To identify which of 12 crystals that contain manganese has a density of 15.95 g/cm³ within 0.20 g/cm³, we compute the density of individual candidates sequentially with PBEsol in GPAW. Known values of mean atomic mass for the candidates are given below.

```
candidate,structure,mean atomic mass (u)
MnAlCd2,Heusler,77
TiMnPb2O6,Fm-3m,61
MnAlMo,I4mm,59
MnP4,P-1,36
Mn2CoCuGe2,P-6m2,63
Mn2CoNiGe2,P-6m2,62
Mn2FeCo,Heusler,56
MnIn2FeCu4,R-3m,74
TiMnO3,Imma,30
LaMn4Al8,I4/mmm,44
Na2MnF6,Fm-3m,24
Mn2Au5,C2/m,156
```

Earlier results for crystals that contain manganese show that those with a higher mean atomic mass mostly also have a higher density. This tendency guides the choice of candidates.

1. We begin with Mn2FeCo, for which the density comes out as 8.52 g/cm³.
2. The result being too low, the search proceeds to Mn2Au5, whose mean atomic mass of 156 u is higher. It returns 15.85 g/cm³.

This crystal is therefore the one sought, and the search ends after two runs.